# Biaxial strain in the (010) plane and the volume per atom of TiSiO4 (Cmmm)

The aim is to find the biaxial strain in the (010) plane at which the volume per atom of TiSiO4 (Cmmm) reaches 9.15 Å³, within 0.02 Å³. This is determined by calculations with rigid-ion Morse in LAMMPS 22 Jul 2025. Calculations can be carried out only at the following settings: -2.25, -1.5, -0.75 and 0 %.

The initial run is made at 0 % and gives 9.37 Å³.

At this stage the result was too high. It is known that stretching a crystal usually gives it more volume. Accordingly, the search moved to -1.5 %, where the calculated value was 9.16 Å³. This result lies within the tolerance, and the search ended.